### Crystals of the NiAs type: selection by lattice parameter c

Which of 10 crystals of the NiAs type has a lattice parameter c of 7.05 Å, within 0.05 Å? To answer this, the lattice parameter c is calculated for one candidate at a time with PBE+D3(BJ) in VASP. Known values of the mean atomic mass for all candidates appear in the table below.

| candidate | mean atomic mass (u) |
|---|---|
| SiC | 20 |
| ZnSe | 72 |
| CdSe | 96 |
| GaSe | 74 |
| HgSe | 140 |
| BiTe | 168 |
| GaAs | 72 |
| ZnS | 49 |
| HgS | 116 |
| AlAs | 51 |

Earlier results for crystals of the NiAs type show that those with a higher mean atomic mass mostly have a larger lattice parameter c, and this guides the choice.

Calculation begins with HgS, which gives 6.65 Å. A higher mean atomic mass is needed after this low result, and HgSe, at 140 u, is calculated next, giving 6.93 Å. The value is below the target. Moving to a higher mean atomic mass, the search turns to BiTe (168 u), which gives 8.66 Å. The search ended without a match. Based on the results gathered and the rule that guided the search, the wanted crystal was expected to have a mean atomic mass between 140 u and 168 u, yet none of the untried candidates fell within that range. The closest result was that of HgSe, at 6.93 Å.